Using LDA in VASP, we searched for the share of Au replaced by Cu at which the lattice parameter c of AuSn (NiAs type) came to 5.50 Å, within 0.01 Å. Calculations could be done only for the settings 0, 6.25, 12.5 and 25 %, and no values between or beyond these were available.

The first run, at 6.25 %, gave 5.47 Å.
The value was below the target. Since one run could not show the direction, a second run was made at 12.5 %, which gave 5.43 Å.
From a straight line through the two most recent runs, the target lay at about 1.6 %. The next run was made at 0 %, the nearest available setting, and gave 5.50 Å.
As this was close enough to 5.50 Å, the search was finished.